**A target density among crystals with the cubic Laves structure**

Using PBEsol in VASP, we calculate the density of 12 crystals with the cubic Laves structure one at a time until one reaches 3.08 g/cm³, within 0.50 g/cm³.

The table below gives the mean atomic mass of each candidate, which is already known.

```
candidate  mean atomic mass (u)
Ta2Tl                       189
LaMg2                        63
LaNb2                       108
Ga2Tl                       115
CaNi2                        52
NaLi2                        12
HfW2                        182
MgCu2                        50
LaRu2                       114
ScAl2                        33
RbBi2                       168
Ti2Ni                        51
```

To decide which candidate to try, we rely on earlier results for crystals with the cubic Laves structure, in which those with a higher mean atomic mass mostly also have a higher density. The first candidate is LaNb2, whose density comes out at 8.13 g/cm³. The result is too high, so we pick MgCu2, which has a lower mean atomic mass of 50 u. Its calculation gives 6.00 g/cm³. That is too high, so the next candidate should have a lower mean atomic mass: NaLi2, with 12 u, which gives 0.78 g/cm³. Drawing a straight line through the last two results, we expect the target near a mean atomic mass of 29 u. The closest remaining candidate is ScAl2 (33 u), which yields 3.06 g/cm³. This crystal satisfies the target of 3.08 g/cm³, which ends the search.